## Finding the thickness of a film with (100) faces that gives Co2C (Pnnm) the desired mean nearest-neighbour distance

The search described below seeks the thickness of a film with (100) faces at which Co2C (Pnnm) has a mean nearest-neighbour distance of 1.864 Å, within 0.001 Å, with every run done with PET-MAD-S 1.6 in UPET. Runs are available at 4.3, 6.4, 8.6 and 10.7 Å and at no other settings, which means the setting in question can only be one of these.

The initial run is made at 4.3 Å and gives 1.845 Å.

With the first run placed at an extreme setting and its result too low, the remaining choices all lay on one side of it. The search therefore continued with 6.4 Å, and the result there was 1.857 Å.

Since the step was in the right direction yet too small, the next setting, 8.6 Å, lies further on. It gives 1.864 Å.

This satisfies the tolerance, and the search is complete.